Searching crystals of space group Cmcm for a given minimum direct gap

Among 12 crystals of space group Cmcm, one is wanted with a minimum direct gap of 4.9 eV, give or take 0.1 eV. The minimum direct gap comes from r2SCAN calculations in VASP 6.6.1, run for one candidate at a time.

For each candidate, the formation energy is known from earlier calculations:

| candidate | formation energy (eV/atom) |
|---|---|
| ScVO4 | -3.155 |
| SrMgO2 | -2.915 |
| VAlO4 | -2.877 |
| CsLuCdS3 | -1.645 |
| ThKCuS3 | -1.706 |
| K2WOF4 | -2.505 |
| NiPbO2 | -1.043 |
| Cu2AgBr3 | -0.393 |
| Li2AgBi | -0.366 |
| CsPbI3 | -1.341 |
| Y2HfO5 | -3.913 |
| CsCu2Br3 | -1.044 |

For crystals of space group Cmcm, earlier results point to a simple pattern: the formation energy and the minimum direct gap tend to move in opposite directions. A higher formation energy mostly means a smaller minimum direct gap, and the choice follows from that.

The search starts with ScVO4, which gives 3.4 eV. That is too low, so the next candidate has a lower formation energy: Y2HfO5, with -3.913 eV/atom. It gives 4.9 eV. The result falls within the tolerance, so this crystal is the answer and no more candidates need checking.